A target change in volume per atom among point defects in crystals that contain indium

Which of 12 point defects in crystals that contain indium has a change in volume per atom of -1.80 %, within 0.10 %? To find out, we calculate the change in volume per atom with GFN1-xTB in tblite for one candidate after another.

Earlier calculations give the distance to the site's neighbours for every candidate, as shown in the following table.

| candidate | crystal structure | defect | mean distance to neighbours (Å) |
|---|---|---|---|
| Ga4InAs5 | I-4 | 8.33% Be | 2.3035 |
| Al5In2P7 | R3m | Ge-doped, cell of 42 atoms | 2.4579 |
| Al2In2AsP3 | Pm | Se-doped, cell of 32 atoms | 2.6353 |
| Al2InP3 | P3m1 | Zn-doped, cell of 24 atoms | 2.5590 |
| In4As3P | Pmm2 | 16.7% S, +3.6% biaxial strain in the (001) plane | 2.6293 |
| AlGa4In3P8 | Pm | Zn-doped, cell of 32 atoms | 2.5022 |
| AlIn4As2P3 | R3m | 11.1% C | 2.2028 |
| Al2InAsP2 | P3m1 | Te-doped, cell of 54 atoms | 2.6845 |
| InAs | zinc blende | Mo-doped, cell of 32 atoms | 2.3786 |
| Ga2InP3 | Cm | 11.1% Mg, −3.6% biaxial strain in the (11-20) plane | 2.4016 |
| AlInP2 | I-42d | Ge-doped, cell of 32 atoms | 2.4911 |
| GaIn2P3 | P3m1 | Mg-doped, cell of 24 atoms | 2.4701 |

Among point defects in crystals that contain indium, a larger distance to the site's neighbours has mostly gone with a larger change in volume per atom in earlier results. We use this to pick the next candidate. For the first candidate, Zn-doped Al2InP3, the change in volume per atom comes out as 1.19 %. The value is too high, which points to a smaller distance to the site's neighbours. The next choice, Ga4InAs5 with 8.33% Be at 2.3035 Å, yields -2.75 %. The last two results, joined by a straight line, suggest a distance to the site's neighbours of about 2.3651 Å. Among those left, Mo-doped InAs (2.3786 Å) is closest. The result is -1.82 %. This is the crystal we were looking for, and the search ends here.